Finding the share of Ti replaced by Hf that gives TiSiO4 (P2) a desired band gap

This section seeks the share of Ti replaced by Hf at which TiSiO4 (P2) attains a band gap of 6.870 eV, to within 0.030 eV, using r2SCAN0 as implemented in VASP. The calculations start from crystal structures that had already been relaxed with PBEsol. Calculations are available only at 0, 33.3, 66.7 and 100 %, so the answer can be given only in terms of these settings.

The first run, at 100 %, gives 7.470 eV.

With the first run at one end of the range producing a value that was too high, only settings lying on one side were left to examine. Of these, 66.7 % came next, and the result was 7.316 eV.

Continuing in the same direction, since the last step did not go far enough, the next run at 0 % gives 6.857 eV.

Since this agrees with the target of 6.870 eV within the tolerance, no further runs are needed.